# The Fermi velocity across crystals that contain nitrogen and how to locate a target value

Using VASP with optB86b-vdW, we calculate the Fermi velocity of one candidate at a time until one of the 10 crystals that contain nitrogen comes within 0.200 ×10⁵ m/s of 3.123 ×10⁵ m/s. The crystal structures were relaxed beforehand with a different method, r2SCAN. For every candidate we already know the mean atomic mass, as the following table shows.

<table>
<tr><th>candidate</th><th>mean atomic mass (u)</th></tr>
<tr><td>TaWN2 (P3m1)</td><td>98.2</td></tr>
<tr><td>AlWN2 (P3m1)</td><td>59.7</td></tr>
<tr><td>WN (wurtzite)</td><td>98.9</td></tr>
<tr><td>InN (WC type)</td><td>64.4</td></tr>
<tr><td>Ta2CN (P3m1)</td><td>97.0</td></tr>
<tr><td>TaN (wurtzite)</td><td>97.5</td></tr>
<tr><td>Ca2N (R-3m)</td><td>31.4</td></tr>
<tr><td>ZrTiN2 (P4/mmm)</td><td>41.8</td></tr>
<tr><td>ZrN (rock salt)</td><td>52.6</td></tr>
<tr><td>TiN (P6_3/mmc)</td><td>30.9</td></tr>
</table>

For crystals that contain nitrogen, earlier results give a useful rule: the mean atomic mass and the Fermi velocity mostly move in opposite directions, so a higher mean atomic mass points to a lower Fermi velocity. We let this guide the search.

The search starts at InN, and the Fermi velocity we obtain is 3.783 ×10⁵ m/s. That is too high, so we turn to a crystal with a higher mean atomic mass: Ta2CN, with 97.0 u. It gives 3.452 ×10⁵ m/s. The result is above the target, so the next candidate should have a higher mean atomic mass. We take TaWN2, whose mean atomic mass is 98.2 u, and get 2.561 ×10⁵ m/s. We fell short, so next comes TaN, whose mean atomic mass of 97.5 u is lower. Its result is 2.848 ×10⁵ m/s. After four runs, the search ends without a match. The results so far, together with the rule that guided the search, place the wanted crystal at a mean atomic mass between 97.0 u and 97.5 u, but none of the untried candidates falls in that range. The closest result was that of TaN, at 2.848 ×10⁵ m/s.